### Search over the biaxial strain in the (0001) plane for a desired strain normal to the plane of KSbN2O8 (R-3)

The question here is at which biaxial strain in the (0001) plane the strain normal to the plane of KSbN2O8 (R-3) reaches 3.33 %, within 0.30 %. We answer it with PBE calculations in Quantum ESPRESSO 7.5. We were able to run the calculations at -3, -1.5, +1.5 and +3 %, and at no other settings.

We begin at +3 %, which yields -2.98 %.

Because a crystal that is stretched in a plane usually gets thinner across it, a result that is too low tells us which side of the range to try next. We therefore choose +1.5 % and obtain -1.55 %.

From a straight line through the latest two values, the target falls at roughly -3.6 %. Running the nearest setting, -3 %, gives 3.18 %.

Since this matches the target of 3.33 % within the tolerance, no further runs are needed.